The question for K2S3 (Cmc2_1) is at which thickness of a film with (100) faces its mean nearest-neighbour distance reaches 2.44 Å, within 0.01 Å. I am answering it with PBEsol calculations in VASP. I have set up calculations at 3.6, 7.1, 10.7 and 14.3 Å only. Settings between these values are not possible.

At 14.3 Å I get 2.50 Å. Since the first value, taken at one end of the available settings, was too high, the remaining candidates all lie on a single side. Next comes 10.7 Å, and it gives 2.49 Å.

The last step went the right way but not far enough, so I moved on to 7.1 Å, which gives 2.48 Å. The result is still short of the target, so I went further, to 3.6 Å. The result there is 2.44 Å. That is close enough to the target of 2.44 Å, and the search ends here.